# Screening films that contain iridium by density of states near the Fermi level

The search covers 9 films that contain iridium. The goal is a density of states near the Fermi level of 0.659 states/eV per atom within 0.020 states/eV per atom, calculated for each candidate in turn with PBEsol in Quantum ESPRESSO.

For each candidate we already know the mean nearest-neighbour distance from previous calculations, as the table shows.

<table>
<tr><th>candidate</th><th>crystal structure</th><th>film</th><th>mean nearest-neighbour distance (Å)</th></tr>
<tr><td>IrGe(010)</td><td>Pnma</td><td>3.6 Å</td><td>2.42</td></tr>
<tr><td>IrW(100)</td><td>–</td><td>11 Å, Ir at the surface</td><td>2.66</td></tr>
<tr><td>CoNiIrSi6(11-20)</td><td>P3m1</td><td>3.9 Å</td><td>2.29</td></tr>
<tr><td>CuIr(11-20)</td><td>WC type</td><td>5.3 Å</td><td>2.49</td></tr>
<tr><td>IrRuO4(010)</td><td>–</td><td>10 Å, O at the surface</td><td>1.94</td></tr>
<tr><td>CdIr4(10-11)</td><td>R-3m</td><td>7.1 Å</td><td>2.63</td></tr>
<tr><td>IrS2(001)</td><td>Pa-3</td><td>11.3 Å</td><td>2.30</td></tr>
<tr><td>PtIrSiGe(100)</td><td>Pmn2_1</td><td>5.4 Å</td><td>2.38</td></tr>
<tr><td>TiIrO4(010)</td><td>P2_1/c</td><td>4.8 Å</td><td>1.87</td></tr>
</table>

We pick candidates with a simple rule that holds for films that contain iridium: a larger mean nearest-neighbour distance usually comes with a higher density of states near the Fermi level. PtIrSiGe(100) comes first, with a density of states near the Fermi level of 0.419 states/eV per atom. To raise the value, you take CdIr4(10-11), with a larger mean nearest-neighbour distance (2.63 Å), and obtain 1.244 states/eV per atom. A linear estimate from the last two results points to a mean nearest-neighbour distance near 2.45 Å. The closest remaining candidate is IrGe(010) (2.42 Å), which yields 0.649 states/eV per atom. That matches the target of 0.659 states/eV per atom, and the search ends after three runs.